At which biaxial strain in the (0001) plane does the density of Ga5As4P (R3m) reach 4.690 g/cm³, within 0.010 g/cm³? GFN1-xTB calculations in tblite answer this. You can run the calculation at -1, 0, +1 and +2 %, but at no other setting.

A first calculation at 0 % yields 4.762 g/cm³. The value so far is too high. Since stretching a crystal usually lowers its density, the next setting is +1 %, which gives 4.696 g/cm³. The result is close enough to 4.690 g/cm³, and the search ends here.